The aim was to find the strain along [001] under uniaxial stress at which GdRh3B (Pm-3m) has a density of 11.042 g/cm³, to within 0.010 g/cm³, using PBEsol calculations in VASP 6.6.1. The available runs are restricted to -3.6, -2.4, -1.2 and 0 %, and intermediate settings were not computed.

The search began at 0 %, where the value is 10.974 g/cm³. The value so far is too low, and since stretching a crystal usually lowers its density, the next run moved to -1.2 %, which gave 11.041 g/cm³. This lies within the tolerance around the target of 11.042 g/cm³, so the search ends after two runs.